The question addressed here is at which share of In replaced by Ga the formation energy of InTe (I4/mcm) reaches -0.3368 eV/atom, within 0.0040 eV/atom. It is answered by PET-MAD-S 1.6 calculations in UPET. The set of settings at which runs are possible is limited to 0, 25, 50, 75 and 100 %.

A first calculation at 75 % gives -0.2647 eV/atom.

This is too high, and a single run does not show in which direction to move. A second run is therefore made at 50 %, giving -0.3232 eV/atom.

The change was in the right direction but insufficient, so the next run is made further on, at 0 %. It yields -0.3972 eV/atom.

The target lies between the results at 0 % and 50 %, so the next run is at 25 %, between the two. It gives -0.3342 eV/atom.

The target, -0.3368 eV/atom, is thus reached within the tolerance after four runs.

The setting at which the value would be exactly -0.3368 eV/atom is estimated by interpolation as about 24.0 %.